For FeNi (P4/mmm), the pressure is sought at which the density comes to 9.423 g/cm³ (within 0.010 g/cm³). The runs use EAM in LAMMPS. Runs are possible only at the following settings: 0, 2, 4 and 8 GPa.

Starting at 2 GPa, the result is 9.269 g/cm³.

8 GPa is chosen next, because the value is too low and pressure raises the density. It gives 9.418 g/cm³.

This matches the target of 9.423 g/cm³ within the tolerance, so the search ends after two runs.